We seek the pressure at which La3Ti2N3O4 (I-4m2) has a mean nearest-neighbour distance of 2.1316 Å, to within 0.0020 Å. The mean nearest-neighbour distance is calculated with PBEsol using Quantum ESPRESSO. Consider only 0, 4, 8 and 12 GPa, since runs at any other setting are not possible here.

At 8 GPa, the calculation yields 2.1020 Å.

The value so far is too low. Since pressure usually brings the atoms closer together, the next setting is 0 GPa. It gives 2.1302 Å.

The value is accepted. In total, two runs were made.